**Picking a crystal by its density of states near the Fermi level: a look at crystals that contain aluminium**

We are looking for a crystal with a density of states near the Fermi level of 0.32 states/eV per atom, within 0.01 states/eV per atom, among 8 crystals that contain aluminium. The density of states near the Fermi level of each candidate is calculated with r2SCAN+D4 in VASP 6.6.1, one by one. Earlier calculations already give the mean nearest-neighbour distance of each candidate, as listed below.

\begin{tabular}{lrr}
\hline
candidate & structure & mean nearest-neighbour distance (Å) \\
\hline
Al3Cu & P4/mmm & 2.624 \\
Al3Cu & C2/m & 2.650 \\
Al2Cu & antifluorite & 2.473 \\
BaAl4 & I4/mmm & 2.856 \\
Al3Cu & Cu3Au type & 2.736 \\
AlGa4As3N2 & R3m & 2.164 \\
Al2AsP & R-3m & 2.543 \\
BaAlCuH6 & F-43m & 1.914 \\
\hline
\end{tabular}

Previous results give us a rule of thumb for crystals that contain aluminium. When their mean nearest-neighbour distance is larger, their density of states near the Fermi level is mostly higher too, and this guides the choice. The first candidate is Al2Cu, with a density of states near the Fermi level of 0.27 states/eV per atom. Since the value falls short, we look for a larger mean nearest-neighbour distance and choose Al3Cu (P4/mmm), with 2.624 Å. Its result is 0.28 states/eV per atom. That falls short of the target, which points to a larger mean nearest-neighbour distance. The choice is Al3Cu (Cu3Au type), with a mean nearest-neighbour distance of 2.736 Å, and it comes out at 0.34 states/eV per atom. On a straight line through the last two results, the target falls at a mean nearest-neighbour distance of about 2.699 Å. So we try Al3Cu (C2/m), the closest one left at 2.650 Å, and get 0.32 states/eV per atom. With this result, the search is over: this is the crystal we wanted, found after four runs.